The target is a transverse speed of sound of 2.03 km/s ± 0.06 km/s. Among 15 crystals that contain barium, candidates are calculated one by one using PET-MAD-S 1.6 (UPET). Previously calculated volumes per atom for all candidates are as follows.

```
candidate	volume per atom (Å³)
BaSrCl4 (Pmmn)	30.7
Ba2YTaO6 (Fm-3m)	15.1
BaZrO3 (cubic perovskite)	14.8
BaNaLi4Si2 (Pmm2)	22.4
Ba4P2ClF (C2/m)	32.9
Ba2Na2CS (P-6m2)	25.2
Ba2SnS4 (Ama2)	30.8
Ba2Li2CS (P-6m2)	21.8
Ba3SrSi8 (R32)	24.8
BaPH (R3m)	24.5
BaSi2 (P4_332)	25.3
Ba3Al2In2 (Immm)	36.7
BaTiS4 (C2/c)	28.0
BaAlGe (P-6m2)	28.3
Ba7CaPb16 (Pm)	37.4
```

Among crystals that contain barium, previous calculations indicate that those with a larger volume per atom mostly have a lower transverse speed of sound, which is used to select the next candidate.

The first calculation, for Ba2SnS4, yields 1.95 km/s. The result is too low. Next is a crystal with a smaller volume per atom: BaAlGe, with 28.3 Å³. It gives 2.79 km/s. A linear estimate in volume per atom gives about 30.6 Å³. The best match left is BaSrCl4 (30.7 Å³), with 2.01 km/s. This crystal meets the criterion. The search ends after three runs.